Using LDA in Quantum ESPRESSO, we calculate the elastic constant C11 of 8 crystals that contain nitrogen one at a time until we find one at 369 GPa, within 10 GPa.

Previous calculations supply the formation energy of each candidate. They are summarised in the following table.

```
candidate  structure  formation energy (eV/atom)
NbN           I4_1md                      -1.546
YScAlN3         P3m1                      -1.851
Li5InTeN2     P4/mmm                      -0.546
YScInN3         P3m1                      -1.446
HfN        rock salt                      -2.191
ZrN        rock salt                      -2.195
YScGaN3         P3m1                      -1.505
TiAlN2        P4/mmm                      -1.737
```

A useful guide comes from earlier results for crystals that contain nitrogen: where the formation energy is higher, the elastic constant C11 is mostly lower.

The search begins with HfN, with an elastic constant C11 of 695 GPa. The target lies lower, so we went to a crystal with a higher formation energy: YScInN3, at -1.446 eV/atom, which gives 374 GPa. That matches the target of 369 GPa within the tolerance, and the search ends after two runs.